For AlGaSbAs (R3m), we search for the pressure that brings the maximum zone-centre phonon frequency without LO shift to 343.9 cm⁻¹, allowing a deviation of 0.8 cm⁻¹. All runs use PET-MAD-S 1.6 in UPET 0.3.1. Only the following settings are available for runs: 0, 1, 2 and 3 GPa.

Starting at 0 GPa, we find 328.6 cm⁻¹.

An initial calculation at the limit of the range gave a value below the target. Only settings in one direction are therefore left, and 1 GPa follows with 333.7 cm⁻¹.

The linear estimate from the last two runs is about 3.0 GPa. The nearest setting we can use is 3 GPa, and it yields 343.6 cm⁻¹.

This result is close enough to the target of 343.9 cm⁻¹, and we stop here after three runs.